**The product of resistivity and mean free path of crystals that contain vanadium: locating a match**

The task: find, among 13 crystals that contain vanadium, a crystal whose product of resistivity and mean free path equals 10.694 ×10⁻¹⁶ Ω m² to within 0.300 ×10⁻¹⁶ Ω m². PBEsol calculations in the unnamed code handle one candidate at a time.

Earlier calculations give the Fermi velocity of each candidate, as the following table lists.

| candidate | mean Fermi velocity (×10⁵ m/s) |
|---|---|
| VMo (CsCl type) | 6.92 |
| ZrVB2 (P4/mmm) | 6.16 |
| VWN (R3m) | 3.47 |
| TaVC2 (R-3m) | 4.98 |
| V3W (Fm-3m) | 4.44 |
| VMoSiC (P3m1) | 2.52 |
| VWCS (R3m) | 3.78 |
| NbVCS (R3m) | 3.53 |
| VGa2 (P6/mmm) | 2.81 |
| VWSiC (Pmm2) | 2.78 |
| VWCN (R3m) | 4.61 |
| V2In (I4/mmm) | 3.45 |
| V2GeC (R3m) | 3.17 |

To choose candidates, we use a trend from earlier results: among crystals that contain vanadium, a higher Fermi velocity mostly comes with a smaller product of resistivity and mean free path. A first calculation for VWCN yields 8.905 ×10⁻¹⁶ Ω m². That is too low, so we take a crystal with a lower Fermi velocity: VWCS, with 3.78 ×10⁵ m/s. It gives 7.402 ×10⁻¹⁶ Ω m². This result for VWCS departs from the target despite its Fermi velocity, so the rule of thumb has limits. The search goes on. Since the value is too low, we choose VMoSiC, with a lower Fermi velocity of 2.52 ×10⁵ m/s, and obtain 11.621 ×10⁻¹⁶ Ω m². A straight line through the last two results places the target at a Fermi velocity of about 2.80 ×10⁵ m/s. Among the remaining candidates, VGa2 comes nearest, with 2.81 ×10⁵ m/s, and gives 12.964 ×10⁻¹⁶ Ω m². With VGa2, the value moves the wrong way, which shows that the Fermi velocity is not the only factor. We keep searching. We need a higher Fermi velocity and take VWN, with 3.47 ×10⁵ m/s. It returns 9.030 ×10⁻¹⁶ Ω m². Fitting a straight line to the last two results places the target at a Fermi velocity of about 3.19 ×10⁵ m/s. V2GeC, at 3.17 ×10⁵ m/s, is the closest of those left, and its result is 10.857 ×10⁻¹⁶ Ω m². The result satisfies the target 10.694 ×10⁻¹⁶ Ω m², so the search ends here. It takes six runs.